This part searches for a value of the pressure that brings the lattice parameter a of KTaS3 (R3m) to 6.7138 Å. Results within 0.0070 Å count as a match. The method is PBEsol, and the program is CP2K 2026.2. Results can be computed for 0, 2, 4 and 6 GPa, but not for any other setting.

The search begins at 0 GPa. Here the result is 6.8148 Å. So far the result is too high. Since pressure usually shortens the lattice parameters, the next setting should be 2 GPa. The run with 2 GPa gives 6.7611 Å. The last two runs define a straight line. This line reaches the target at roughly 3.8 GPa. The run at the nearest setting, 4 GPa, gives 6.7144 Å. This value is close enough to 6.7138 Å. No further runs are needed.